From 11 crystals that contain tantalum, find one with a minimum direct gap of 2.563 eV, to within 0.100 eV. Candidates are calculated singly with LDA in SIESTA 5.4.2. For each candidate, earlier calculations provide the formation energy:

\begin{tabular}{lrr}
\hline
candidate & structure & formation energy (eV/atom) \\
\hline
TaFeSb & half-Heusler & -0.3256 \\
Cs3TaNb2O9 & P4mm & -2.9337 \\
NaTaSe3 & R3c & -0.7345 \\
Na2TaNbO6 & R3 & -3.0654 \\
TaBO4 & I4\_1/amd & -3.2896 \\
TaSn2SbO6 & Pmm2 & -1.9496 \\
KTaO2 & P6\_3/mmc & -2.6084 \\
TaIrO4 & P2\_1/c & -2.2927 \\
Sr2TaInO6 & Fm-3m & -3.1044 \\
KTaO3 & cubic perovskite & -3.1687 \\
YTaPb2F12 & C222 & -3.4458 \\
\hline
\end{tabular}

For crystals that contain tantalum, earlier results suggest that a higher formation energy mostly comes with a smaller minimum direct gap. The candidates are picked with this in mind.

First comes TaBO4. Its minimum direct gap is 3.586 eV. Since the value is too high, the search moves to a higher formation energy. The choice is KTaO2 (-2.6084 eV/atom), which gives 1.189 eV. A straight line through the last two results puts the target at a formation energy of about -2.9989 eV/atom. Of the crystals left, Cs3TaNb2O9 comes nearest (-2.9337 eV/atom) and gives 2.467 eV. Here the crystal meets the target of 2.563 eV, and no further candidates need checking.